The task is to find the pressure at which Sc (hcp) has a volume per atom of 21.497 Å³, within 0.100 Å³. The calculations use PBEsol in GPAW. Runs are possible only at 0, 1.5, 3 and 6 GPa.

The first run, at 0 GPa, gives 23.585 Å³. So far the value is too high. It is known that pressure lowers the volume per atom. This points to 3 GPa as the next setting. The result is 22.478 Å³. A linear estimate from the last two runs puts the target at about 5.7 GPa. The closest setting on offer is 6 GPa. It gives 21.559 Å³. This meets the target of 21.497 Å³. The search took three runs.